For Pd (fcc), we search for the pressure at which the density equals 11.87 g/cm³ within 0.05 g/cm³. All runs use r2SCAN in the unnamed plane-wave code. Only -2, 0, 2.1, 15 and 30 GPa are available as settings for the runs.

At 15 GPa, the first calculation yields 12.67 g/cm³.

We know that pressure raises the density. With the current value too high, this points to 2.1 GPa, which yields 11.97 g/cm³.

Through the last two results, a straight line hits the target near 0.3 GPa. At 0 GPa, the nearest setting we can use, we get 11.84 g/cm³.

That is close enough to the target 11.87 g/cm³, and the search ends. It takes three runs in total.